Which of 16 crystals that contain aluminium has a minimum direct gap of 0.809 eV, within 0.100 eV? The minimum direct gap is calculated for one candidate at a time, with revTPSS in VASP 6.6.1.

The volume per atom of every candidate is known from earlier calculations. It is listed in the following table.

| candidate | structure | volume per atom (Å³) |
|---|---|---|
| AlGaInAs3 | P3m1 | 24.73 |
| AlInP2 | R3m | 23.07 |
| Y2Sc3AlN6 | Cm | 12.29 |
| Al4SbAsP2 | Pmm2 | 23.15 |
| AlGa2InO6 | R3 | 10.28 |
| Al2Ga2InSb5 | Cm | 30.19 |
| LaYAl2O6 | Imm2 | 10.60 |
| AlGa4As5 | I-4 | 22.87 |
| AlAgTe2 | I-42d | 30.46 |
| BaHfAl2O6 | I-42m | 10.72 |
| AlInAs2 | Pmn2_1 | 25.54 |
| Cs2AlAgH6 | Fm-3m | 14.51 |
| LaScAl2O6 | I-42m | 10.24 |
| Al3AsP2 | P3m1 | 21.35 |
| GaAlAs2 | Pmn2_1 | 22.90 |
| GaAl3N4 | P-43m | 10.77 |

The search was guided by earlier results for crystals that contain aluminium. In these, the minimum direct gap is mostly smaller where the volume per atom is larger.

LaYAl2O6 is calculated first. Its minimum direct gap comes out as 4.097 eV. This exceeds the target. Al2Ga2InSb5 is chosen next, since its volume per atom of 30.19 Å³ is larger. The result is 0.618 eV. The result is too low. The next crystal, AlInAs2, has a smaller volume per atom of 25.54 Å³. It yields 0.825 eV. This crystal is the one sought. The search needed three runs in total.